## Finding a target density among crystals of space group P4/mmm that contain tellurium

Which of 9 crystals of space group P4/mmm that contain tellurium has a density of 7.028 g/cm³, within 0.080 g/cm³? The density is calculated for one candidate at a time with SevenNet-l3i5 in SevenNet. The mean atomic mass of each candidate is already known and is listed below.

```
candidate  mean atomic mass (u)
Cd4Te2SeS                101.98
Sn2TeS                    99.27
Hg4Te2SeS                146.07
SnPbTe2                  145.28
GeSnTe2                  111.63
Zn4Te2SeS                 78.47
Pb2TeSe                  155.24
SnPbTeSe                 133.12
CaRuTeO2                  60.15
```

Earlier results for crystals of space group P4/mmm that contain tellurium show that those with a higher mean atomic mass mostly have a higher density. This guides the choice.

1. For Pb2TeSe, the first candidate, the density comes out as 7.829 g/cm³.
2. The result exceeds the target. Next is a crystal with a lower mean atomic mass, SnPbTeSe (133.12 u), which gives 6.961 g/cm³.

This is the crystal that was looked for, after two runs.